Identification among crystals of space group Cm of a crystal with a given formation energy

From a set of 9 crystals of space group Cm, a crystal with a formation energy of -1.7287 eV/atom (tolerance 0.0600 eV/atom) is sought. The calculations are carried out with PBEsol in VASP 6.6.1, for one candidate at a time.

For each candidate, the volume per atom is available from earlier work and appears in the table below.

| candidate | volume per atom (Å³) |
|---|---|
| VZnAsO6 | 12.16 |
| MgCd3Te4 | 34.03 |
| HfCu | 16.37 |
| Cd3Hg3SeS5 | 25.75 |
| TaCrN2 | 10.96 |
| ZnCdHg4Te6 | 33.32 |
| Ge4SnTe4Se | 26.25 |
| AlGa2P3 | 20.23 |
| ZnSiO3 | 9.95 |

For crystals of space group Cm, previous results show a tendency for the formation energy to be higher where the volume per atom is larger. This is used to guide the search.

ZnSiO3 is taken as the starting candidate, and its formation energy is found to be -2.0771 eV/atom. With the value too low, VZnAsO6 is chosen next for its larger volume per atom of 12.16 Å³. The calculation returns -1.7125 eV/atom. This is close enough to the target of -1.7287 eV/atom, and the search concludes with this crystal after two runs.